**Tuning the mean nearest-neighbour distance of TiRu2W (P4/mmm) by biaxial strain in the (001) plane**

At which biaxial strain in the (001) plane does the mean nearest-neighbour distance of TiRu2W (P4/mmm) reach 2.6267 Å, within 0.0007 Å? Calculations with r2SCAN in GPAW answer this. Runs are possible only at -4.5, -3, -1.5 and 0 %.

First run: at 0 %, the value is 2.6414 Å. So far the result is too high. Since stretching a crystal usually moves its atoms apart, the next run uses −3 %. The result is 2.6284 Å. That step helped, but not enough. We go on to −4.5 %. There the value is 2.6265 Å. This result meets the target. The search stops after three runs. Exactly 2.6267 Å would fall at about −4.34 %, interpolated between the runs.